Screening crystals of space group P-3m1 by c-axis lattice thermal conductivity at 300 K

This search looks for a c-axis lattice thermal conductivity at 300 K of 4.08 W/(m K), within 0.20 W/(m K), among 11 crystals of space group P-3m1. Each candidate is calculated in turn with PBEsol in VASP. For each candidate, the Debye temperature is known from previous calculations. These values are shown below.

| candidate | elastic Debye temperature (K) |
|---|---|
| CaMg2Bi2 | 219 |
| BaCa2Sb2 | 205 |
| Sr2CaTe3 | 221 |
| Sc2Ga3InN6 | 607 |
| Ba3SeS2 | 238 |
| Hf2SN2 | 411 |
| CaMg2P2 | 510 |
| SrCd2As2 | 251 |
| KIrS2 | 318 |
| Mg3P2 | 446 |
| CdPb2Te2S | 179 |

Previous results on crystals of space group P-3m1 indicate that the c-axis lattice thermal conductivity at 300 K is mostly higher where the Debye temperature is higher. The search relies on this trend.

1. Ba3SeS2 is calculated first. The result is 4.42 W/(m K).
2. This exceeds the target. The next candidate has a lower Debye temperature. We choose Sr2CaTe3, with 221 K, which yields 5.98 W/(m K).
3. Contrary to the trend, Sr2CaTe3 takes us further from the target. This shows that the Debye temperature does not decide everything. We continue. Since the value is above the target, we try CdPb2Te2S, with a lower Debye temperature of 179 K. This gives 1.02 W/(m K).
4. By a linear estimate, the target corresponds to a Debye temperature of about 205 K. BaCa2Sb2, at 205 K, is the nearest remaining choice. It yields 2.90 W/(m K).
5. We draw a straight line through the last two results. It places the target near a Debye temperature of 221 K. The nearest remaining candidate, CaMg2Bi2 at 219 K, gives 4.01 W/(m K).

With this result inside the tolerance, the search identifies this crystal and stops.